## Which biaxial strain in the (001) plane gives Ti2Si3Ge (P2/c) the in-plane stress I want

This page records a search for the biaxial strain in the (001) plane that brings the in-plane stress of Ti2Si3Ge (P2/c) to -5.70 GPa (tolerance 0.80 GPa), using PBEsol in VASP. I have -2, -1, +1 and +2 % to choose from when setting up runs, and nothing in between.

At -1 % the result is -3.60 GPa. The result so far is too high. Since more stretching needs more tensile stress, I moved to -2 %, which gives -7.60 GPa. I stopped here without a setting that works. The neighbours -2 % and -1 % give results on either side of -5.70 GPa, and neither falls within the tolerance. -2 % comes closest with -7.60 GPa. Interpolating linearly between them gives about -1.5 %.